# Worked example: tuning the density of FeNi (CsCl type) through the pressure

Suppose we need FeNi (CsCl type) with a density of 8.25 g/cm³, within 0.02 g/cm³. Which pressure achieves this? Calculations with revPBE in VASP will tell. Calculations are available only at the following settings: 0, 2.5, 5 and 7.5 GPa.

A first calculation at 0 GPa returns 8.02 g/cm³.

The value so far is too low. Because pressure raises the density, the next setting should lie on the side this indicates, so we try 5 GPa. It gives 8.25 g/cm³.

Here the result meets the target within the tolerance, and the search is complete after two runs.